From a set of 11 crystals of space group Cmcm, a crystal with an effective electron mass of 0.16 mₑ (tolerance 0.03 mₑ) is sought. The calculations are carried out with PBE in VASP, for one candidate at a time.

For each candidate, the band gap is available from earlier work and appears in the table below.

```
candidate  band gap (eV)
RbHO                2.88
MgCr2O4             1.53
BaCaZnN2            0.73
RbAu2Br3            1.45
RbAuSe              1.72
YScInN3             0.97
ZnSn2O5             0.81
YSc2In2N5           0.82
NbCrO4              1.01
CsCuCl2             1.87
Cs2LiBi             0.53
```

In earlier results for crystals of space group Cmcm, those with a larger band gap have, for the most part, a larger effective electron mass. The selection of candidates takes this into account.

The initial calculation, for RbAu2Br3, returns 0.46 mₑ. That is too high, so the next candidate has a smaller band gap: NbCrO4, at 1.01 eV. It gives 0.87 mₑ. For NbCrO4 the value moved in the wrong direction. This indicates that the band gap does not fully determine the result, and the search goes on. With the value too high, Cs2LiBi is chosen next for its smaller band gap of 0.53 eV. The calculation returns 0.14 mₑ. This lies within the tolerance around the target of 0.16 mₑ, so this crystal is the one sought. The search required three runs.